We want to find, among 9 point defects in crystals that contain lead, a crystal whose maximum gap near the Fermi level is 0.286 eV, allowing 0.050 eV. The maximum gap near the Fermi level is calculated for one candidate after another with LDA in VASP 6.6.1. Earlier calculations give the distance to the site's neighbours of each candidate, as listed below.

| candidate | crystal structure | defect | mean distance to neighbours (Å) |
|---|---|---|---|
| PbO2 | Pa-3 | 25% Ge | 1.92 |
| PbSe | rock salt | 25% I | 3.15 |
| ZrTiPb2O6 | P4mm | V-doped, cell of 40 atoms | 1.95 |
| Pb4Te2SeS | R3m | 6.25% Al | 2.79 |
| PbO | P6_3mc | Bi-doped, cell of 32 atoms | 2.21 |
| Cd4PbSe5 | Imm2 | 12.5% Al | 2.41 |
| ZrTi2Pb3O9 | Pmm2 | N-doped, cell of 30 atoms | 2.07 |
| PbTe | rock salt | 6.25% Sb | 3.11 |
| SnPbBi2O6 | R3 | Zr-doped, cell of 40 atoms | 2.12 |

In earlier results for point defects in crystals that contain lead, the distance to the site's neighbours and the maximum gap near the Fermi level mostly move in opposite directions: a larger distance to the site's neighbours tends to come with a smaller maximum gap near the Fermi level. This informs which candidate we take. For V-doped ZrTiPb2O6, the first candidate, the maximum gap near the Fermi level is 1.094 eV. Since the value is too high, we pick a candidate with a larger distance to the site's neighbours. That is Pb4Te2SeS with 6.25% Al, at 2.79 Å, which yields 0.257 eV. The search is complete after two runs, since this crystal meets the requirement.